## Search among crystals of space group P3m1 for a given density

To find which of 15 crystals of space group P3m1 has a density of 7.73 g/cm³ within 0.20 g/cm³, I calculated the candidates one by one using VASP at the PBE level. The search draws on the known mean atomic mass of each candidate, given in this table.

```
candidate   mean atomic mass (u)
ZnBeTeSe                   70.24
AlCo2Ag2P                  65.26
SrGaGeH                    57.75
AlGa2P3                    43.23
Al2GaBP4                   32.30
AlBP2                      24.93
MgCdTeS                    74.09
TaNb2WC2                   95.77
GaAuS2                     82.70
HfNb3Mo2C3                 76.13
Mo5Ge6Pb                   93.56
MgGeN2                     31.24
Ti2Mo2CN3                  42.71
TaGeSnC                    96.08
AlGa4InSb6                 95.94
```

Among crystals of space group P3m1, a higher mean atomic mass has mostly gone with a higher density in earlier results. This guided the choice of candidates.

I began with AlCo2Ag2P, which gave 7.39 g/cm³.

This is too low, so I turned to a crystal with a higher mean atomic mass: ZnBeTeSe, whose mean atomic mass is 70.24 u. It gave 5.03 g/cm³.

The result for ZnBeTeSe moved away from the target, against the rule of thumb, so the mean atomic mass is not all that counts. With the result too low, a higher mean atomic mass was called for, and TaGeSnC (96.08 u) came next, giving 8.53 g/cm³.

A straight line through the last two results put the target at a mean atomic mass of about 90.17 u. Of the remaining candidates, Mo5Ge6Pb came nearest (93.56 u) and gave 7.59 g/cm³.

With this result inside the tolerance, this crystal is the one sought, found after four runs.